**Screening crystals of space group I-4m2 for a specified maximum zone-centre phonon frequency without LO shift**

Which of 10 crystals of space group I-4m2 has a maximum zone-centre phonon frequency without LO shift of 678.63 cm⁻¹, within 20.00 cm⁻¹? We calculate the maximum zone-centre phonon frequency without LO shift with PBE in VASP 6.6.1, one candidate at a time.

The starting point is the bulk modulus of each candidate, which earlier calculations supply as follows.

| candidate | bulk modulus (GPa) |
|---|---|
| Be2HgTe2Se | 52.2 |
| LuTaO4 | 167.9 |
| TiSi4C5 | 198.6 |
| In3SbP2 | 50.0 |
| Ti3Pt3SiGe2 | 155.8 |
| NbAl2Ni | 140.6 |
| AlIn2SbP2 | 56.0 |
| Zn5Te2SeS2 | 54.9 |
| YNbSi2O8 | 191.0 |
| ZnHg4Te5 | 35.7 |

For crystals of space group I-4m2, previous results indicate that bulk modulus and maximum zone-centre phonon frequency without LO shift mostly rise together, so that a higher bulk modulus points to a higher maximum zone-centre phonon frequency without LO shift. This serves as a guide in the search. We take Be2HgTe2Se first and obtain a maximum zone-centre phonon frequency without LO shift of 482.06 cm⁻¹. This result is too low, so we turn to a crystal with a higher bulk modulus: AlIn2SbP2, whose bulk modulus is 56.0 GPa. It gives 363.21 cm⁻¹. The rule of thumb fails for AlIn2SbP2, whose result lies further from the target. The bulk modulus therefore does not determine everything, and we carry on. We are below the target and move to NbAl2Ni, whose bulk modulus of 140.6 GPa is higher. This gives 359.96 cm⁻¹. Here NbAl2Ni departs from the expected trend and moves away from the target, so more than the bulk modulus matters. The search continues. Since the result falls short of the target, the next candidate has a higher bulk modulus. We take YNbSi2O8 (191.0 GPa) and find 1023.02 cm⁻¹. From a linear estimate through the last two points, the target requires a bulk modulus near 164.8 GPa. The nearest remaining candidate is LuTaO4, at 167.9 GPa, which gives 688.10 cm⁻¹. The result meets the target of 678.63 cm⁻¹, so this crystal is the one sought.